Our question is simple to state: what pressure brings the lattice parameter b of AlAuTeSe (Pmm2) to 4.0699 Å, to within 0.0060 Å? Calculations with PBE+D3(BJ) in Quantum ESPRESSO will tell us. Runs are available at 0, 2, 4, 6 and 8 GPa and at no other settings.

To begin, we try 0 GPa. The result is 4.1116 Å. Our current value is too high. Because pressure usually shortens the lattice parameters, the next run uses 4 GPa, and the result is 4.0409 Å. The straight line through our last two points crosses the target near 2.4 GPa. Running at 2 GPa, the closest setting, gives 4.0725 Å. That is within the tolerance, and no further runs are needed.

It helps to collect all the runs in one place, so the table below gives them in the order they were made.

```
pressure (GPa)   b (Å)
0               4.1116
4               4.0409
2               4.0725
```